Transverse strain of Zr2SiGeO8 (I-4) and the strain along [110] under uniaxial stress required for a given value

The task is to find the strain along [110] under uniaxial stress at which Zr2SiGeO8 (I-4) has a transverse strain of -0.4 %, to within 0.1 %. The answer is sought through rigid-ion Morse calculations in LAMMPS 22 Jul 2025. Runs can be performed only at -2.4, -1.2, +1.2 and +2.4 %.

Starting at -2.4 %, one obtains 0.7 %.

The value so far is too high. Since a crystal that is stretched in one direction usually shrinks across it, the next setting is +1.2 %, which gives -0.4 %.

This falls within the tolerance of the target, so the search ends.